Search for the share of Al replaced by Pb that brings the maximum gap near the Fermi level of LaAlO3 (R-3c) to 5.39 eV, within 0.20 eV, using HSE06 calculations in the unnamed plane-wave code. These calculations use geometries relaxed earlier with r2SCAN. Only 0, 7.14, 12.5 and 25 % can be run, and nothing else is available.

At 7.14 % the result is 3.05 eV. That is below the target. With only one point the direction is unclear, so a second run at 12.5 %, giving 2.80 eV. Since the last step went away from the target, the next run is at 0 %, on the other side. It gives 5.31 eV. That meets the target of 5.39 eV within tolerance. No further runs needed.

The table below gives every run, in the order carried out.

```
share replaced (%)  max. gap near the Fermi level (eV)
7.14                                              3.05
12.5                                              2.80
0                                                 5.31
```